I looked for the pressure at which HfTiO4 (P-4m2) has a density of 7.783 g/cm³, within 0.020 g/cm³. The runs used r2SCAN in VASP. We can only run it at 0, 3, 6, 9 and 12 GPa.

First I tried 3 GPa. The result was 7.853 g/cm³.

The value is too high. From physics, pressure raises the density. So the next run uses 0 GPa. The result is 7.731 g/cm³.

Between 0 GPa and 3 GPa there is no other setting. The target of 7.783 g/cm³ is between their results, yet neither is within the tolerance. So I stop here. The closest is 0 GPa, at 7.731 g/cm³. Interpolating gives about 1.3 GPa.